## Finding the share of Nb replaced by Mo that gives NbB2 (P6/mmm) the density we want

We now use GPAW 26.7.0 and r2SCAN to find out at what share of Nb replaced by Mo the density of NbB2 (P6/mmm) comes to 6.87 g/cm³, allowing a tolerance of 0.03 g/cm³. Each calculation has to use one of the settings listed here: 0, 33.3, 66.7 and 100 %.

The first run, at 100 %, gives 7.44 g/cm³. Our first run sat at one end of the range of settings, and the value it gave was too high. The only way forward is towards the other end, so we try 66.7 % next and obtain 7.23 g/cm³. Fitting a straight line to the last two runs puts the target at about 10 %. Running at the nearest available setting, 0 %, we obtain 6.87 g/cm³. This is within the tolerance, so the search ends here.